The target is a lattice parameter a of 3.940 Å for CdCuSn2O4 (P4mm), within 0.002 Å. To find the pressure that gives it, runs with optB88-vdW in SIESTA 5.4.2 were made. For this search, the permitted settings are 0, 1, 2 and 3 GPa and no others.

A first run at 0 GPa results in 3.961 Å.
It is known that pressure usually shortens the lattice parameters. As the current value is too high, the next setting is 2 GPa, and it gives 3.939 Å.
Since the result falls within the tolerance of the target, the search ends.
An interpolation between the runs places exactly 3.940 Å at about 1.91 GPa.